Sought: the share of S replaced by Se at which GeSnS2 (P2_1/c) has a formation energy of -0.4744 eV/atom, within 0.0070 eV/atom. Calculated with rev-vdW-DF2 in VASP. The settings open to calculation are 0, 12.5, 50, 87.5 and 100 %, and no others.

A first run at 100 % yields -0.3590 eV/atom.

Run one, at the limit of the range, gave too high a value, which leaves the settings on one side. Of these, 50 % is next and yields -0.4203 eV/atom.

A linear estimate through the last two results gives about 6 %. Nearest available is 0 %: -0.4941 eV/atom.

Taking the last two runs as a straight line, the target falls at about 13 %. The closest setting available, 12.5 %, yields -0.4752 eV/atom.

This is within the tolerance. The search is complete after four runs.